Locating a target static permittivity for ZrHfO4 (Cmmm) by scanning the biaxial strain in the (001) plane

At which biaxial strain in the (001) plane does ZrHfO4 (Cmmm) attain a static permittivity of 35.6, within 1.0? PBEsol calculations in VASP address this. We considered exclusively the values -1.5, 0, +1.5 and +3 %.

A first calculation at 0 % returns 30.3. Below target after one run, the search continues at +3 %, with a result of 37.8. Next comes +1.5 %, the setting closest to the linear estimate of about +2.1 %. It gives 32.7. Since neither +1.5 % nor +3 % gives a result within the tolerance, no setting is found, even though these neighbours bracket the target of 35.6. The closest is +3 %, at 37.8. By linear interpolation, the target corresponds to about +2.4 %.

The table below collects every run reported here, ordered as carried out.

| strain (%) | static relative permittivity |
|---|---|
| 0 | 30.3 |
| 3 | 37.8 |
| 1.5 | 32.7 |